# Search for the biaxial strain in the (001) plane that sets the band gap of Cs2TlBiBr6 (Fm-3m)

We determine, with PBE calculations in PySCF, the biaxial strain in the (001) plane that brings the band gap of Cs2TlBiBr6 (Fm-3m) to 1.810 eV within 0.009 eV. Calculations are available only at -0.75, 0, +0.75 and +1.5 %.

The first run, at -0.75 %, gives 1.677 eV.

Settings on only one side remain after the first run, at an extreme setting, returned a value that is too low. Running 0 % next gives 1.765 eV.

The target is not yet reached in this direction. At +0.75 %, further on, the value is 1.814 eV.

This meets the target of 1.810 eV within the tolerance, and no further runs are needed.